Here we search for a formation energy of -0.306 eV/atom, within 0.020 eV/atom, among 13 crystals of space group Aem2 that contain sulfur. Candidates are calculated one at a time with PBEsol in VASP 6.6.1. We already know the mean atomic mass of all candidates. They are listed below.

| candidate | mean atomic mass (u) |
|---|---|
| Cu2ZnSnS4 | 54.93 |
| Hg4Te2SeS | 146.07 |
| GaAgTeS | 84.31 |
| LiGa2CuS4 | 42.27 |
| MgAg2SiS4 | 49.55 |
| Ag2SiPbS4 | 72.41 |
| GaCuTeS | 73.23 |
| GaAuTeS | 106.59 |
| La2TeSO2 | 78.25 |
| MgAg2GeS4 | 55.11 |
| CdCu2GeS4 | 55.05 |
| InAgS2 | 71.70 |
| GaCuHg2S4 | 82.84 |

We pick candidates with one trend in mind. In earlier results for crystals of space group Aem2 that contain sulfur, a higher mean atomic mass mostly came with a higher formation energy. The first candidate is LiGa2CuS4, and its formation energy comes out as -0.783 eV/atom. We need a higher result, which points to a higher mean atomic mass. MgAg2GeS4, with 55.11 u, gives -0.535 eV/atom. A linear estimate gives a mean atomic mass of about 66.97 u for the target. The nearest remaining candidate is InAgS2 (71.70 u), which gives -0.393 eV/atom. The last two results, joined by a straight line, point to a mean atomic mass of about 81.86 u. Among those left, GaCuHg2S4 is closest at 82.84 u. It gives -0.384 eV/atom. Too low. Next is GaAuTeS, whose mean atomic mass is higher, at 106.59 u. Its result is -0.211 eV/atom. A straight line through the last two results puts the target at a mean atomic mass of about 93.55 u. Of the remaining candidates, GaAgTeS (84.31 u) comes nearest, and it gives -0.306 eV/atom. That meets the target of -0.306 eV/atom within the tolerance, so this is the crystal we wanted.